### The biaxial strain in the (001) plane that gives Zr4HfV2N7 (Cm) a chosen density

Runs with PBEsol in VASP search for the biaxial strain in the (001) plane that brings the density of Zr4HfV2N7 (Cm) to 7.896 g/cm³, within 0.020 g/cm³. At -2, -1, 0, +1 and +2 % a run is possible, and at no other setting.

Starting at 0 % yields 8.124 g/cm³.

Because stretching a crystal usually lowers its density, a value that is too high calls for a move toward +1 %. There the result is 8.014 g/cm³.

From the last two runs, a linear estimate gives roughly +2.1 %. +2 % is the nearest setting on offer, and it yields 7.904 g/cm³.

Close enough to 7.896 g/cm³. The search stops after three runs.